# Control of volume per atom in VWO5 (Pmn2_1) by biaxial strain in the (001) plane

The task is to find the biaxial strain in the (001) plane at which VWO5 (Pmn2_1) has a volume per atom of 14.0 Å³, to within 0.1 Å³. Calculations with MACE-MPA-0, run in MACE, are used for this. For this question, the available settings are -2.4, -1.2, 0, +1.2 and +2.4 % only.

Starting at 0 %, the calculation gives 13.5 Å³. Result so far: too low. Physical basis for the next step: stretching a crystal usually gives it more volume. Next setting: +2.4 %, giving 14.0 Å³. The result lies within the tolerance of the target value, and the search stops after two runs.